We seek the biaxial strain in the (010) plane at which CsCdI2Cl (Pmmm) has a minimum direct gap of 1.829 eV, within 0.004 eV. The answer comes from PBE calculations in PySCF. We can compute results at -1, -0.5, 0, +0.5 and +1 %, and at no other setting.

First, a run at -0.5 %. It gives 1.772 eV.

The result falls short of the target. We need a second point to find the direction. At -1 % we get 1.749 eV.

The last step went the wrong way. So the next run is at 0 %, on the other side. It gives 1.794 eV.

The last two runs suggest, on a straight line, about +0.78 %. So the next run is at +1 %, the nearest setting. It gives 1.831 eV.

The value falls within the tolerance. The search took four runs in all.